We look for a crystal among 10 crystals that contain germanium whose band gap is 4.418 eV, to within 0.200 eV. Candidates are calculated one by one with PBE+D3(BJ) in CP2K. Before these calculations, all structures had been relaxed with r2SCAN. The following table lists the known mean atomic mass of each candidate.

```
candidate             mean atomic mass (u)
SiGeSn2Te8 (Pmmm)                   113.24
SiGeSn2Se8 (Pmmm)                    80.83
GeO2 (P6_222)                        34.88
Si3GeSeN4O (P1)                      30.79
GeO2 (fluorite)                      34.88
Mg2Ge3O8 (C2/m)                      30.35
K2GeBr6 (P4/mnc)                     70.03
Si11GeN16 (P1)                       21.63
Sr2MgGe2O7 (P-42_1m)                 38.07
GeO2 (Pccn)                          34.88
```

The choice is guided by what earlier results show for crystals that contain germanium: where the mean atomic mass is higher, the band gap is mostly smaller.

We start with Mg2Ge3O8. Its band gap is 3.276 eV.

Too low. Moving to a lower mean atomic mass, the search takes Si11GeN16, at 21.63 u, which returns 4.473 eV.

The search therefore ends with this crystal.